We're searching for the biaxial strain in the (001) plane that gives HfGeO4 (P-42_1m) a band gap of 2.64 eV, plus or minus 0.02 eV, by running PBEsol in Quantum ESPRESSO at several settings. The set of possible runs is limited to -1.2, 0, +1.2 and +2.4 %.

The first run, at 0 %, gives 2.50 eV. We're below the target, and from one run we can't see which way to go. The next run, at +2.4 %, gives 2.26 eV. A linear estimate from the last two points puts the target near -1.4 %. So we go to -1.2 %, the closest available setting, and get 2.63 eV. So the result falls within the tolerance, and the search is finished after three runs.